### Search among films with (10-10) faces that contain selenium for a given minimum direct gap

The question is which of 16 films with (10-10) faces that contain selenium reaches a minimum direct gap of 0.469 eV, within 0.050 eV. Candidates are calculated one after another using PBEsol in VASP 6.6.1. Earlier calculations give the mean nearest-neighbour distance of every candidate:

| candidate | crystal structure | film | mean nearest-neighbour distance (Å) |
|---|---|---|---|
| Cd3Se2S(10-10) | – | 11 Å, S at the surface | 2.5340 |
| Pb6SeS5(10-10) | P-3m1 | 10.9 Å | 2.7558 |
| Cd4Se3S(10-10) | – | 15 Å, S at the surface | 2.5588 |
| Mg6Te5Se(10-10) | P-3m1 | 3.6 Å | 2.6554 |
| Pb3Te2Se(10-10) | P-3m1 | 11.6 Å | 3.0019 |
| Sn3Te2Se(10-10) | P-3m1 | 7.6 Å | 2.8776 |
| Cd4TeSe3(10-10) | – | 15 Å, Te at the surface | 2.6379 |
| MgSe(10-10) | wurtzite | 3.7 Å | 2.4934 |
| SnPb2Te2Se(10-10) | P-3m1 | 15.4 Å | 2.9905 |
| Al5GaSeC3S2(10-10) | – | 10 Å, Ga at the surface | 2.0199 |
| Cd3TeSe2(10-10) | – | 11 Å, Te at the surface | 2.6408 |
| MgZnSe2(10-10) | P6_3mc | 7.1 Å | 2.4117 |
| Al5InSeC3S2(10-10) | – | 10 Å, In at the surface | 2.0481 |
| Cd3Te2Se(10-10) | – | 12 Å, Se at the surface | 2.6911 |
| Cd3Hg3TeSe2S3(10-10) | P31m | 19.3 Å | 2.5547 |
| CdSe(10-10) | – | 11 Å, Se at the surface | 2.5888 |

Among films with (10-10) faces that contain selenium, a larger mean nearest-neighbour distance has mostly gone with a smaller minimum direct gap in earlier results, so that guides which candidate to try. First candidate: Cd4TeSe3(10-10), with a minimum direct gap of 0.584 eV. The value lies above the target. A larger mean nearest-neighbour distance is called for, and Cd3Te2Se(10-10), at 2.6911 Å, gives 1.136 eV. Cd3Te2Se(10-10) breaks the rule of thumb: its result lies further from the target. The mean nearest-neighbour distance does not settle everything, and the search continues. Since the value is too high, SnPb2Te2Se(10-10) is tried next for its larger mean nearest-neighbour distance of 2.9905 Å. It gives 0.423 eV. This is the crystal sought, and the search ends.